The search covers 9 crystals that contain cadmium. Sought: a Debye temperature of 211.49 K within 2.00 K, calculated with PET-MAD-S 1.6 in UPET, one candidate per run. Known volume per atom per candidate, taken from previous calculations:

| candidate | structure | volume per atom (Å³) |
|---|---|---|
| Cd6Te5Se | P-3m1 | 27.306 |
| HgCdSe2 | Pmn2_1 | 29.326 |
| Mg3CdTe2SeS | Pmm2 | 29.242 |
| MgCd3O4 | Pm-3m | 12.347 |
| CdCu2SnSe2S2 | P1 | 22.822 |
| Al2GaCd3Sb3Te3 | Cm | 32.059 |
| MgCd4S5 | I-4 | 24.769 |
| Zn3Cd3Te4SeS | Pm | 28.988 |
| CdPbP2 | I-42d | 27.014 |

Guide for the search: in crystals that contain cadmium, earlier results pair a larger volume per atom mostly with a lower Debye temperature.

The first candidate, MgCd4S5, gives 223.50 K. The result is too high. The next candidate is CdPbP2, with a larger volume per atom of 27.014 Å³. It gives 218.04 K. Linear estimate from the last two results: volume per atom about 29.707 Å³. Closest remaining candidate HgCdSe2 (29.326 Å³) gives 160.68 K. A linear estimate through the last two points gives a volume per atom of about 27.278 Å³. Candidate Cd6Te5Se (27.306 Å³) is nearest and gives 210.20 K. This crystal meets the target within tolerance, found after four runs. End of search.